**A target ionisation energy among films with (11-20) faces that contain phosphorus**

Among 12 films with (11-20) faces that contain phosphorus, the aim is to find one with an ionisation energy of 5.05 eV, within 0.02 eV, by calculating the ionisation energy with r2SCAN in VASP for one candidate after another.

Listed below is the band gap of each candidate, taken from earlier calculations.

| candidate | crystal structure | film | band gap (eV) |
|---|---|---|---|
| CsCd4P3(11-20) | R-3m | 10.9 Å | 0.49 |
| GaInP2(11-20) | R3m | 4.0 Å | 2.18 |
| AlGaAsP(11-20) | P3m1 | 7.9 Å | 1.98 |
| Ga2PN(11-20) | R3m | 7.0 Å | 1.32 |
| In3AsP2(11-20) | P3m1 | 4.2 Å | 2.02 |
| Ga4SbAsP2(11-20) | R3m | 10.2 Å | 0.88 |
| Ga5Sb2As2P(11-20) | R3m | 8.2 Å | 1.13 |
| GaInSbP(11-20) | P3m1 | 6.3 Å | 0.50 |
| AlGaPN(11-20) | P3m1 | 7.0 Å | 1.58 |
| AlIn2P2N(11-20) | P3m1 | 7.7 Å | 1.19 |
| AlGeP(11-20) | P3m1 | 3.9 Å | 1.30 |
| Al2PN(11-20) | R3m | 6.9 Å | 1.81 |

For films with (11-20) faces that contain phosphorus, earlier results indicate that the ionisation energy is mostly higher where the band gap is larger. The search uses this as a guide. Calculated first, AlGaPN(11-20) gives 5.46 eV. That is too high, so a crystal with a smaller band gap comes next: Ga5Sb2As2P(11-20), whose band gap is 1.13 eV. It gives 5.06 eV. The crystal thus meets the target within the tolerance, and the search ended.